This search determines the biaxial strain in the (0001) plane that brings the volume per atom of Cr3FeSi4 (R3) to 12.49 Å³, within 0.03 Å³. Calculations use MACE-MPA-0 and are performed in MACE. Runs are available only at the following settings: 0, +1.2, +2.4 and +3.6 %.

At 0 %, the calculated value is 12.21 Å³.

As stretching a crystal usually gives it more volume, a value that is too low indicates on which side to continue. The next run uses +1.2 % and yields 12.39 Å³.

A straight line through the two most recent results crosses the target at approximately +1.9 %. Calculated at +2.4 %: 12.56 Å³.

+1.2 % and +2.4 % are neighbouring settings, and the target of 12.49 Å³ lies between their results. Neither result is within the tolerance. The closer one is obtained with +2.4 %: 12.56 Å³. Linear interpolation between the two results reaches the target at about +1.9 %.